**The biaxial strain in the (001) plane at which Si3GeO8 (Cmmm) reaches a target band gap**

For Si3GeO8 (Cmmm), we search for the biaxial strain in the (001) plane that gives a band gap of 6.210 eV within 0.010 eV. The calculations use GLLB-SC in GPAW 26.7.0. For the structures, we rely on a prior relaxation with PBEsol. Only the settings 0, +0.8, +1.6 and +2.4 % are open to calculation.

At 0 %, the first run yields 6.416 eV. A first result above the target at the outermost setting leaves only one direction open. The search therefore turns to +0.8 % and finds 6.307 eV.

A straight line through the two latest results crosses the target near +1.51 %. We therefore calculate at +1.6 %, the nearest setting, and get 6.210 eV. This lies within the tolerance of the target, so the search ends.